Finding the pressure that gives Mg4As2O9 (P-3) a set minimum direct gap

We look for the pressure that brings the minimum direct gap of Mg4As2O9 (P-3) to 1.72 eV, to within 0.02 eV, with PBE calculations run in the unnamed code. The available settings are 0, 2, 4, 6 and 8 GPa, and no others.

At 4 GPa, the first result is 1.66 eV.

The value falls short of the target. To find the direction, a second run is made at 6 GPa. It gives 1.73 eV. The result is close enough to 1.72 eV, and the search ends here.